Calculations with PBEsol in VASP serve to locate the share of Cd replaced by Zn at which Cd5HgS6 (Pm) reaches a mean nearest-neighbour distance of 2.3329 Å, within 0.0080 Å. The available settings were limited to 0, 20, 60, 80 and 100 %.

Starting at 60 %, the calculation gives 2.3832 Å. This is too high, and one run does not show which way to go, so a second run is made at 100 %. It gives 2.3331 Å. With this value inside the tolerance, the search stops after two runs.